### Which thickness of a film with (001) faces gives MnSe (rock salt) the wanted net spin moment per atom

I looked for the thickness of a film with (001) faces at which the net spin moment per atom of MnSe (rock salt) comes to 2.331 μB, within 0.002 μB, using PBEsol in VASP. Settings other than 5.2, 7.9, 10.5 and 13.1 Å cannot be run.

The first setting is 13.1 Å. The result is 2.188 μB. With the first run at the limit of the range giving a value that was too low, every remaining setting lies on one side of it. Next in line was 10.5 Å, which gave 2.239 μB.

Still short of the target in the right direction. A run at 7.9 Å, further on, gives 2.324 μB. Right direction, too short a step. Going further, to 5.2 Å, gives 2.330 μB. That is close enough to 2.331 μB, so no further runs are needed.